One of 15 crystals that contain scandium is wanted whose band gap is 0.4 eV within 0.1 eV. The band gap comes from LDA runs in GPAW, one crystal per run. All crystal structures had been relaxed with PBE before these calculations.

The mean atomic mass of each candidate is already known:

```json
[
  {"candidate": "ScIn3", "structure": "Cu3Au type", "mean atomic mass (u)": 97.35},
  {"candidate": "ScAlSb2", "structure": "R3m", "mean atomic mass (u)": 78.86},
  {"candidate": "Sc3GaO6", "structure": "R3", "mean atomic mass (u)": 30.06},
  {"candidate": "BaScInSi2", "structure": "Cmmm", "mean atomic mass (u)": 70.66},
  {"candidate": "ScAlGa6In4N12", "structure": "Cm", "mean atomic mass (u)": 46.57},
  {"candidate": "ScBiTeO2", "structure": "I4mm", "mean atomic mass (u)": 82.71},
  {"candidate": "CsScMo2O8", "structure": "P-3m1", "mean atomic mass (u)": 41.48},
  {"candidate": "ScTaPb2S6", "structure": "Pmna", "mean atomic mass (u)": 83.27},
  {"candidate": "ScVSi2", "structure": "Pmn2_1", "mean atomic mass (u)": 38.02},
  {"candidate": "ScMn5Sn2C2", "structure": "I4/mmm", "mean atomic mass (u)": 58.11},
  {"candidate": "Sc2GeSeS3", "structure": "Imm2", "mean atomic mass (u)": 48.24},
  {"candidate": "YSc2InN4", "structure": "P2/m", "mean atomic mass (u)": 43.71},
  {"candidate": "LaScO3", "structure": "P3m1", "mean atomic mass (u)": 46.37},
  {"candidate": "ScAsO4", "structure": "I4_1/amd", "mean atomic mass (u)": 30.65},
  {"candidate": "ScFe6Sn6", "structure": "P6/mmm", "mean atomic mass (u)": 84.02}
]
```

Earlier results for crystals that contain scandium show that those with a higher mean atomic mass mostly have a smaller band gap. This guides the choice of candidates. CsScMo2O8 comes first and gives 3.5 eV. The result is above the target. We move to a higher mean atomic mass and take ScFe6Sn6 (84.02 u), which gives 0.0 eV. A straight line through the last two results gives a target mean atomic mass of about 79.16 u. ScAlSb2, at 78.86 u, is the closest one left and yields 0.8 eV. Linear estimate: mean atomic mass ≈ 81.44 u. Closest remaining candidate: ScBiTeO2, at 82.71 u. Result: 0.5 eV. It meets the target 0.4 eV, and the search ends with this crystal.